At which pressure does Cs2LiSbI6 (Fm-3m) reach a lattice parameter a of 11.495 Å, within 0.040 Å? We determine this by PET-OMAD-S calculations with UPET. For this question, only the settings 0, 1.5, 3 and 6 GPa are open to us in the runs.

Run 1 is made at 0 GPa. Result: 11.787 Å. Known from physics: pressure usually shortens the lattice parameters. With the current value too high, the search moves to 1.5 GPa and obtains 11.474 Å. This is within tolerance. The answer is 1.5 GPa, where the value is 11.474 Å (target 11.495 Å, two runs in total).